For Al5Ga3Te4Se4 (single layer), the aim is a band gap of 2.01 eV, within 0.02 eV. The question is what biaxial strain in its plane gets there, and HSE06@PBE calculations in GPAW 26.7.0 answer it. Before these calculations, the crystal structures had been relaxed with PBEsol. The search is confined to -1.6, -0.8, 0, +0.8 and +1.6 %, as these are the only settings at which runs can be made.

A first calculation is made at 0 %. It returns 1.92 eV.

With the value too low and no direction yet known, the next calculation goes to +0.8 %. It returns 2.00 eV.

That meets the target within the tolerance, so no further runs are needed.